## TiVW2N2 (C222_1): finding the biaxial strain in the (001) plane that gives the wanted volume per atom

At which biaxial strain in the (001) plane does the volume per atom of TiVW2N2 (C222_1) come to 11.2 Å³, within 0.1 Å³? We run PBE calculations in VASP 6.6.1 to find out. At present the workflow accepts just the settings -3, -2, -1 and 0 %.

We start at 0 % and get 11.7 Å³. The result so far is too high. Since stretching a crystal usually gives it more volume, the search moves to −1 %, which gives 11.5 Å³.

The direction is right and the step too small. We go on to −3 % and get 11.2 Å³. This falls within the tolerance, which completes the search in three runs.